### Looking for the right band gap among crystals of three elements

Which of 12 crystals of three elements has a band gap of 1.1 eV, within 0.2 eV? Calculations with r2SCAN in VASP 6.6.1, one candidate at a time, can find out.

The table below lists the mean atomic mass of each candidate, known beforehand.

\begin{tabular}{lrr}
\hline
candidate & structure & mean atomic mass (u) \\
\hline
Ca3SiO & Pm-3m & 32.9 \\
CeHf3O8 & Pm-3m & 67.0 \\
Cu4SnN4 & P-43m & 47.7 \\
TiTa3C4 & Cmmm & 79.8 \\
MgZnO2 & Pmc2\_1 & 30.4 \\
Co3SnC & Pm-3m & 61.5 \\
AuPd2Sn & P4/mmm & 132.1 \\
MgHgTe2 & P-4m2 & 120.0 \\
Si5SnC6 & Pm & 27.6 \\
HfSi2O6 & C222 & 36.7 \\
TaNbRe2 & C2/m & 161.6 \\
Ca5ZnO6 & P2/m & 30.1 \\
\hline
\end{tabular}

Guided by earlier results for crystals of three elements, the search relies on the finding that those with a higher mean atomic mass mostly show a smaller band gap.

Starting with AuPd2Sn, the calculation gives 0.0 eV. Since the value is below the target, MgHgTe2 follows, its mean atomic mass of 120.0 u being lower. It returns 1.0 eV. This crystal fits, and the search ends here.